We determine the biaxial strain in the (001) plane at which the strain normal to the plane of SnPb4Te3S2 (C2/m) reaches -0.29 %, within 0.06 %, using PBEsol calculations in VASP. Calculations are available only at -1, -0.5, +0.5 and +1 %.

The first run, at +1 %, gives -0.61 %.

It is known that a crystal that is stretched in a plane usually gets thinner across it. As the result was too low, the search moved to +0.5 % and obtained -0.31 %.

The result meets the target of -0.29 % within the tolerance, ending the search after two runs.